At which biaxial strain in the (100) plane does SiO2 (Pccn) attain a band gap of 5.38 eV (tolerance 0.01 eV)? This is addressed with LDA calculations performed in ABINIT. Crystal structures were relaxed beforehand with r2SCAN. Calculations are available only at the following settings: 0, +1, +2 and +3 %.

At 0 %, the initial calculation yields 5.52 eV.

With the first result, obtained at the end of the range, exceeding the target, the remaining candidates all lie on one side. +1 % follows and yields 5.46 eV.

Taking the last two results as linear gives about +2.3 % for the target. The nearest available setting is +2 %, with 5.38 eV.

This lies within the tolerance, and the search ends.